The aim of this part was to find the share of P replaced by N at which the volume per atom of AlGa5As3P3 (Pm) reached 21.536 Å³, within 0.300 Å³. To answer this, calculations were run with PET-MAD-S 1.6 in UPET 0.3.1. Runs were possible only at the settings 0, 33.3, 66.7 and 100 %, so the calculations were limited to these values.

The first run, at 33.3 %, gave 19.819 Å³.

The value was below the target. Since one run could not show the direction, a second run was made at 66.7 %, which gave 18.135 Å³.

Going the other way, the next run was made at 0 %. It gave 21.534 Å³.

Since this lay within the tolerance, no further runs were needed, and three runs had been made in total.